Finding the share of Se replaced by S that gives Se (P3_121) the wanted band gap

At which share of Se replaced by S does the band gap of Se (P3_121) reach 0.589 eV, within 0.060 eV? I answer this question with PBE+D3(BJ) calculations in VASP 6.6.1. I can only run the calculation at the following settings: 0, 11.1, 44.4, 77.8 and 100 %.

The first run, at 44.4 %, gives 0.977 eV. That is too high, and a single run does not tell me which way to go, so I make a second run at 0 %. It gives 0.425 eV. The linear estimate from the last two runs puts the target at about 13 %. The nearest setting I can use is 11.1 %, and there I get 0.572 eV. That meets the tolerance, and the search is complete.